## Sc4GeTe7 (P-3m1): finding the biaxial strain in the (0001) plane that gives a chosen effective hole mass

I looked for the biaxial strain in the (0001) plane at which Sc4GeTe7 (P-3m1) has an effective hole mass of 0.355 mₑ, allowing 0.007 mₑ either way, and used PBE in VASP for every run. Before these calculations, the crystal structures were relaxed with rev-vdW-DF2. The available settings are -0.8, 0, +0.8 and +1.6 %. No runs are possible between or beyond these values.

The first run, at 0 %, gave 0.388 mₑ.

The result lies above the target, but one run says nothing about the direction, so I added a run at +0.8 %. That gave 0.433 mₑ.

Drawing a straight line through the last two results, I expected the target near −0.59 %. The closest setting I could use was −0.8 %, which gave 0.356 mₑ.

Since this lies within the tolerance, no further runs were needed. The search took three runs in total.